Searching among crystals of space group Ccce for a target volume per atom

Goal: find which of 9 crystals of space group Ccce has a volume per atom of 24.366 Å³, within 0.300 Å³. We calculate the volume per atom one candidate at a time with PBE in SIESTA.

The candidates with their known mean atomic mass:

```
candidate	mean atomic mass (u)
In4Pd	113.1
Al4Co	33.4
PdSn4	116.3
In4Cu	104.6
Al4Pt	60.6
CuSn4	107.7
In4Ag	113.4
IrSn4	133.4
Al4Pd	42.9
```

Among crystals of space group Ccce, a higher mean atomic mass mostly goes with a larger volume per atom in earlier results. We use that to guide the choice.

In4Ag goes first and gives 26.446 Å³. The last result is above the target, so the search moves to a lower mean atomic mass. In4Cu, with 104.6 u, gives 24.341 Å³. So this crystal is the one the search was after. Done after two runs.